# Searching crystals that contain gallium for a chosen bulk modulus

We ask which of 17 crystals that contain gallium has a bulk modulus of 175.44 GPa, within 7.00 GPa. The bulk modulus is calculated with PBEsol in the unnamed plane-wave code, one candidate at a time.

As a starting point, the following table gives the volume per atom of each candidate, taken from earlier calculations.

| candidate | volume per atom (Å³) |
|---|---|
| Ga6Sb5P (Pmm2) | 26.987 |
| Al2Ga3InAsN5 (P3) | 13.125 |
| GaIr3Ge2 (P6/mmm) | 16.805 |
| ScGaO3 (R3c) | 10.576 |
| YSc4GaN6 (Cmmm) | 11.519 |
| NbGaO4 (P2/c) | 10.590 |
| Sc2GaInO6 (P-6m2) | 11.921 |
| AlGaCu2O4 (P2/c) | 10.402 |
| GaAlAs2 (P4/mmm) | 18.368 |
| Ti2GaPt2Sb (I-42d) | 18.462 |
| AlGa3SbAs2P (Pm) | 23.390 |
| Ga3AsP2O12 (C2) | 13.249 |
| Cs2LiGaHF5 (Cm) | 16.741 |
| Al2Ga2Sb2PN (P2) | 20.997 |
| AlGa4Co5 (P4/mmm) | 11.409 |
| AlGa3Sb2As2 (Cm) | 25.606 |
| AlGaBiAs (P3m1) | 27.073 |

For crystals that contain gallium, earlier results indicate that the bulk modulus is mostly lower where the volume per atom is larger. This relation helps in choosing which candidate to try. We begin with AlGa4Co5, for which the calculation gives 200.17 GPa. This is too high, so a crystal with a larger volume per atom is chosen next: Ga3AsP2O12, with a volume per atom of 13.249 Å³. It gives 36.35 GPa. Fitting a straight line to the last two results places the target at a volume per atom of about 11.687 Å³. Among those left, YSc4GaN6 with 11.519 Å³ comes closest, and the calculation returns 199.19 GPa. A linear estimate from the last two results suggests a volume per atom near 11.771 Å³. The closest remaining candidate is Sc2GaInO6, with 11.921 Å³, which yields 178.10 GPa. The search thus ends with this crystal, which matches the target of 175.44 GPa within the tolerance. In total it took four runs.